### Control of the net spin moment per atom of Mn6GaInC2 (P4/mmm) by the biaxial strain in the (001) plane

We ask at which biaxial strain in the (001) plane the net spin moment per atom of Mn6GaInC2 (P4/mmm) reaches 1.323 μB within 0.020 μB, and answer this with PBE calculations in SIESTA 5.4.2. We compute this quantity only at -3, -1.5, 0 and +3 %.

The first run, at 0 %, gives 1.001 μB.

Being too low, this result needs a second run to indicate the direction. At +3 %, we obtain 1.314 μB. With this value inside the tolerance around the target of 1.323 μB, the search concludes.